For BP (wurtzite) we seek the pressure that brings its volume per atom to 11.24 Å³, allowing a tolerance of 0.02 Å³. The calculations are run with r2SCAN+rVV10 in VASP. We are restricted to the settings 0, 1.5, 3 and 6 GPa, since runs are possible at these and at no others.

Starting at 1.5 GPa, the result is 11.50 Å³. As the current value is too high and pressure lowers the volume per atom, the search moves to 6 GPa. This gives 11.23 Å³. This is within the tolerance, so the search stops here. To hit 11.24 Å³ exactly, interpolation between the runs points to a setting of about 5.83 GPa.